## Finding the biaxial strain in the (0001) plane that gives Cd6TeSe2S3 (P3m1) a chosen volume per atom

Using PBE in VASP, I searched for the biaxial strain in the (0001) plane at which Cd6TeSe2S3 (P3m1) has a volume per atom of 29.14 Å³, within 0.05 Å³. The answer has to come from runs at -1.5, -0.75, 0, +0.75 and +1.5 %, as I cannot run at any other setting.

At -0.75 %, the first run gives 28.67 Å³. So far the value is too low. Since stretching a crystal usually gives it more volume, I moved to 0 %, which gives 28.92 Å³. A straight line through the two latest runs points to about +0.66 %. The nearest available setting is +0.75 %, where I obtained 29.16 Å³. The result meets the target of 29.14 Å³ within the tolerance, so the search ends after three runs.